This section searches 13 crystals that contain gallium for one whose band gap equals 1.383 eV, allowing a deviation of 0.060 eV. Each candidate is calculated separately in SIESTA with LDA. The crystal structures used in these calculations had previously been relaxed with PBE.

For all candidates, the mean atomic mass is known in advance and is given below.

```
candidate  structure  mean atomic mass (u)
ScGaN2          R-3m                  35.7
Al5GaAs6        C2/m                  54.5
Y3Ga2N5         R-3m                  47.6
Al2GaBr9       P-3m1                  70.2
GaInN2            Cm                  53.1
Zn3Ga           Immm                  66.5
Ga3As2P         P3m1                  65.0
AlGa3O6           Cm                  33.2
Sc2GaInN4       Cmmm                  41.3
GaInSb2          R3m                 107.0
Al2GaAs2P       Imm2                  50.8
GaAlAs2           Cm                  61.6
GaIn2As3       I-4m2                  87.4
```

The choice of candidates draws on earlier results for crystals that contain gallium, which indicate that a higher mean atomic mass mostly goes together with a smaller band gap.

As the first candidate, GaInN2 is calculated, yielding a band gap of 0.405 eV.

The result is below the target, which points to a crystal with a lower mean atomic mass. For AlGa3O6, with a mean atomic mass of 33.2 u, the value obtained is 2.260 eV.

Linear estimation from the two latest results indicates a mean atomic mass of about 42.6 u. Of those remaining, Sc2GaInN4 (41.3 u) is the nearest, and it gives 0.363 eV.

The straight line defined by the last two results reaches the target at a mean atomic mass of approximately 36.9 u. The next calculation is therefore made for ScGaN2, whose mean atomic mass of 35.7 u is closest, and gives 1.351 eV.

The deviation from the target lies within the tolerance. This crystal is accordingly the one sought, found after four runs.